For Sc2V (P-6m2), the thickness of a film with (11-20) faces is sought at which the density of states near the Fermi level equals 1.454 states/eV per atom to within 0.020 states/eV per atom. The runs were made in SIESTA with PBE. Before the values were calculated, the structures were relaxed with PBEsol. Runs are possible at 4.7, 7, 9.4 and 11.7 Å and at no other settings.

A first run was made at 11.7 Å, giving 1.054 states/eV per atom. The first run was made at an end of the available range, and the value obtained was too low. Only settings on one side therefore remain, and 9.4 Å is used next. A value of 1.081 states/eV per atom is obtained. Since the last step moved in the right direction but fell short, a run further on, at 4.7 Å, was made and gave 1.465 states/eV per atom. The result lies within the tolerance of the target, and no further runs are made. In total, three runs were required.